Among 13 crystals that contain molybdenum, we look for one with a transverse speed of sound of 3.095 km/s ± 0.060 km/s. Candidates are calculated one by one with SevenNet-l3i5 in SevenNet 0.13.0.

Known volumes per atom of the candidates, from earlier calculations:

| candidate | structure | volume per atom (Å³) |
|---|---|---|
| Ti3Co8Mo | R3m | 12.2 |
| NbMo | CsCl type | 17.1 |
| TaWMoAsP2 | Cm | 15.7 |
| HfCo4Mo | F-43m | 12.8 |
| Ti4W3MoSi8 | Pm | 14.5 |
| Hf2TiMoSi4 | Pm | 15.8 |
| TaWMo2As2P2 | Pm | 15.9 |
| WMo2C3 | P-6m2 | 10.5 |
| Nb2AlCo7Mo3 | R3m | 12.9 |
| TiMoP2 | Imm2 | 14.9 |
| TaMoC2 | P-6m2 | 11.0 |
| TaWMo2As4 | Pmm2 | 16.8 |
| Mo2SiC | P-6m2 | 12.7 |

Since earlier results for crystals that contain molybdenum mostly pair a larger volume per atom with a lower transverse speed of sound, the search is guided by the volume per atom.

1. Starting with Hf2TiMoSi4, the calculation gives 3.016 km/s.
2. To raise the result, the next crystal has a smaller volume per atom: TaWMoAsP2, 15.7 Å³, giving 2.633 km/s.
3. Against the rule of thumb, the result for TaWMoAsP2 lies further from the target. Volume per atom alone does not decide the outcome, and the search goes on. To raise the result, the next crystal has a smaller volume per atom: Ti4W3MoSi8, 14.5 Å³, giving 2.971 km/s.
4. Too low, so next a crystal with a smaller volume per atom: Nb2AlCo7Mo3, at 12.9 Å³. It gives 2.876 km/s.
5. Nb2AlCo7Mo3 moved the result away from the target, against the rule of thumb. So volume per atom is not all that counts. The search continues. Since the value is too low, the next candidate has a smaller volume per atom: Ti3Co8Mo, with 12.2 Å³. Result: 3.116 km/s.

That is the crystal we were looking for, found after five runs.